**Density of GaBP2 (P3m1) as a function of biaxial strain in the (11-20) plane**

The task is to determine the biaxial strain in the (11-20) plane that brings the density of GaBP2 (P3m1) to 3.73 g/cm³, allowing a deviation of 0.01 g/cm³. Each run is an LDA calculation in GPAW. Consider only -1.6, -0.8, 0, +0.8 and +1.6 %, since runs at any other setting are not possible here.

The run at 0 % returns 3.82 g/cm³. The value so far is too high. Since stretching a crystal usually lowers its density, the next setting is +1.6 %. It gives 3.73 g/cm³. This meets the target of 3.73 g/cm³ within the tolerance. The search ends after two runs.